### Picking out one of the crystals that contain zinc by its band gap

We're looking among 9 crystals that contain zinc for one with a band gap of 2.689 eV, to within 0.060 eV. We work through them one by one, using mBJ in VASP 6.6.1. All structures had already been relaxed with LDA before these calculations. The table below gives the mean atomic mass for all candidates, known in advance.

```
candidate  structure  mean atomic mass (u)
MgZnO2         P-4m2                  30.4
ZnCdSe2        P-4m2                  83.9
Mg4ZnCdO6       P2/m                  30.9
ZnGeN2           R3m                  41.5
MgZn4S5          R3m                  44.6
InGaZnO4         R3m                  44.8
Zn4CdSe5       I-4m2                  76.9
ZnCdSeS          R3m                  72.2
Zn4CdS5        I-4m2                  53.4
```

So to pick the next candidate, we lean on what earlier results show for crystals that contain zinc: those with a higher mean atomic mass mostly have a smaller band gap.

First up is Zn4CdS5: 3.456 eV.

Too high. Next is ZnCdSeS, whose mean atomic mass is higher at 72.2 u, and it gives 2.729 eV.

That matches the target of 2.689 eV within the tolerance, so this crystal is the one we wanted.